Which of 12 crystals that contain tellurium has a minimum optical phonon frequency of 18.3 cm⁻¹, within 2.0 cm⁻¹? This was determined by calculating the minimum optical phonon frequency of one candidate at a time in the unnamed plane-wave code with PBEsol.

Values of volume per atom known from earlier calculations are listed below for each candidate:

```
candidate,structure,volume per atom (Å³)
CaTe,P6_3/mmc,38.480
Bi2Sb2Te5S,Cm,31.367
Mg2Cd3Te5,R3m,33.848
LiIn2AgTe4,I-4,32.651
CdCu2PbTeS3,Cm,23.472
Cd6TeS5,C2,26.077
Mg4Te3Se,Pm,31.412
ScInTe2,R-3m,28.998
Th2TeN2,I4/mmm,21.282
MgHg3Te4,P-43m,34.236
Ag2GeTeS2,Imm2,24.354
TiTe2,CdI2 type,25.413
```

Among crystals that contain tellurium, minimum optical phonon frequency mostly falls as volume per atom rises according to earlier results. This trend was used to pick the next candidate.

The first candidate is Bi2Sb2Te5S, for which a minimum optical phonon frequency of 27.2 cm⁻¹ is obtained. The value is too high. A candidate with a larger volume per atom, Mg2Cd3Te5 at 33.848 Å³, was calculated next and yields 21.3 cm⁻¹. Taking the last two results as a straight line, the target corresponds to a volume per atom of roughly 35.110 Å³. MgHg3Te4 (34.236 Å³) is the nearest remaining candidate, and 17.8 cm⁻¹ is obtained for it. This is therefore the crystal that was being looked for, with the target of 18.3 cm⁻¹ met within tolerance.